**The minimum direct gap of Zr2Sn3Se10 (C2/m) as a function of strain along [010] under uniaxial stress**

At what strain along [010] under uniaxial stress would the minimum direct gap of Zr2Sn3Se10 (C2/m) reach 0.83 eV, within 0.01 eV? Calculations with r2SCAN+D3(BJ) in GPAW 26.7.0 were used to find out. Only a fixed set of settings was available for the simulations: -1.6, -0.8, 0, +0.8 and +1.6 %.

At +1.6 %, the starting point, the result was 0.71 eV. An extreme setting opened the search and produced a value below the target. The next step therefore went the only way left, to 0 %, where the result was 0.83 eV. This matched 0.83 eV closely enough, and the search was complete.